# What strain along [1-100] under uniaxial stress gives CoPtSeO (R3m) the density we want?

At which strain along [1-100] under uniaxial stress does the density of CoPtSeO (R3m) reach 10.065 g/cm³, give or take 0.005 g/cm³? Calculations with PBE in GPAW can answer that. Runs are possible at 0, +0.75, +1.5 and +2.25 %, and at no other settings.

At 0 %, the first calculation comes out at 10.162 g/cm³. The value so far is too high. Since stretching a crystal usually lowers its density, the next setting to try is +1.5 %, which gives 10.098 g/cm³. The last two runs, joined by a straight line, reach the target at roughly +2.27 %. So the next run is at +2.25 %, the nearest setting available, giving 10.066 g/cm³. That is within the tolerance, so the search ends here after three runs.